For Ga3AlAs4 (Cm), the band gap should reach 1.387 eV, within 0.020 eV. The task is to find the strain along [001] under uniaxial stress at which this happens. Each run is an HSE06@PBE calculation in GPAW. The atomic positions and cells were relaxed with PBEsol beforehand. Results can be computed for 0, +1.5, +3 and +4.5 %, but not for any other setting.

I started at 0 %. This gives 1.473 eV. A value above the target at the end of the range leaves only one direction open. The run with +3 % comes next and gives 1.288 eV. I drew a straight line through the last two results. It meets the target at about +1.4 %. The nearest setting is +1.5 %, which gives 1.392 eV. This value is close enough to 1.387 eV. No further runs are needed.